## In search of the right pressure: the density of AgIrW2 (Pmm2)

Using optB86b-vdW in VASP, I looked for the pressure at which the density of AgIrW2 (Pmm2) equals 18.16 g/cm³ to within 0.04 g/cm³. The settings available to me were limited to 0, 3, 6 and 12 GPa.

I started at 0 GPa and got 17.96 g/cm³.
So far the value was too low. It is well established that pressure raises the density, so the next setting to try was 3 GPa, and it gave 18.14 g/cm³.
That result lies within the tolerance, so two runs were all it took.